The question here is which thickness of a film with (11-20) faces gives Ru (hcp) a surface energy of 3.36 J/m², within 0.01 J/m². It is answered by a series of PBE calculations in Quantum ESPRESSO. Calculations are available only at the settings 4.1, 5.4, 6.8 and 8.2 Å.

The initial run is made at 8.2 Å and gives 3.39 J/m². First run: extreme setting, value too high. Only the settings on one side remain, so 5.4 Å comes next. Result: 3.33 J/m². The runs at 5.4 Å and 8.2 Å enclose the target, so 6.8 Å, which lies between them, is tried next and gives 3.36 J/m². Since this value is within the tolerance of the target value, no further runs are needed.